The aim was to identify, among 10 crystals that contain gallium, a crystal whose effective hole mass is 0.21 mₑ to within 0.02 mₑ, with each candidate calculated in turn by LDA in CP2K. The crystal structures used in these calculations had previously been relaxed at the r2SCAN level. Earlier calculations provide the band gap for every candidate, as summarized below.

```
candidate    structure  band gap (eV)
Al3Ga2In3N8         Pm          1.169
AlGa2In2P5         R3m          0.574
Al3GaSb4            Cc          0.674
Al2Ga2InP5        Imm2          1.332
Al2Ga2As3P       P-4m2          1.069
Ga5As2P3            C2          1.012
Ga3InN4             Cm          0.901
Al5GaN6           P31m          3.877
AlGa6InN8           Cm          1.473
Al3GaP4             Cc          1.508
```

For crystals that contain gallium, earlier results indicate that the effective hole mass is mostly larger where the band gap is larger. We use this to guide the choice. A first calculation for Al3Ga2In3N8 gives 0.46 mₑ. With the result above the target, we turned to AlGa2In2P5, whose band gap of 0.574 eV is smaller, and found 0.20 mₑ. This matches the target of 0.21 mₑ within the tolerance, so this crystal is the one in question.